Question: which of 14 crystals of two elements reaches an isotopically pure lattice thermal conductivity at 300 K of 34 W/(m K), within 4 W/(m K)? I answer it one calculation at a time, with PET-OMAD-S in UPET 0.3.1. I start from the transverse speeds of sound calculated earlier for each candidate.

| candidate | structure | transverse speed of sound (km/s) |
|---|---|---|
| Na2O | antifluorite | 3.512 |
| ZnTe | wurtzite | 2.018 |
| SiO2 | I-42d | 3.670 |
| CdS | wurtzite | 1.851 |
| CdTe | wurtzite | 1.499 |
| Ga2O3 | R-3c | 3.802 |
| Li2O | antifluorite | 5.794 |
| BaS | rock salt | 2.327 |
| Be2C | antifluorite | 9.336 |
| Al4C3 | R-3m | 5.959 |
| SiC | wurtzite | 7.610 |
| OsAs2 | Pnnm | 3.098 |
| NaF | rock salt | 3.356 |
| MgSe | wurtzite | 1.852 |

For crystals of two elements, I know from earlier results that the isotopically pure lattice thermal conductivity at 300 K is mostly higher when the transverse speed of sound is higher. I pick candidates accordingly.

Starting with Na2O: 7 W/(m K). Below target. The next choice is Ga2O3, with a higher transverse speed of sound of 3.802 km/s, giving 14 W/(m K). Too low a result was obtained, and the next candidate, Li2O, was picked for its higher transverse speed of sound of 5.794 km/s. Its result is 18 W/(m K). That is below the target. Next is Al4C3, with a higher transverse speed of sound of 5.959 km/s. Result: 22 W/(m K). That is below the target. Next is SiC, with a higher transverse speed of sound of 7.610 km/s. Result: 537 W/(m K). I found no match. From the results so far and the rule behind the search, the crystal I want should have a transverse speed of sound between 5.959 km/s and 7.610 km/s, but none of the untried candidates falls in that range. The closest was Al4C3, at 22 W/(m K).